Search over biaxial strain in the (110) plane for a set volume per atom of MnFeNiPt (P4mm)

The question is which biaxial strain in the (110) plane brings the volume per atom of MnFeNiPt (P4mm) to 12.592 Å³, within 0.010 Å³. Calculations with PBEsol in VASP 6.6.1 answer it. The set of possible settings is limited to -2.4, -1.6, -0.8 and 0 %.

Starting at −1.6 % yields 12.406 Å³.

The value so far is too low. It is known that stretching a crystal usually gives it more volume. This points to 0 %. The run there gave 12.588 Å³. The result lies within the tolerance. No further runs are needed.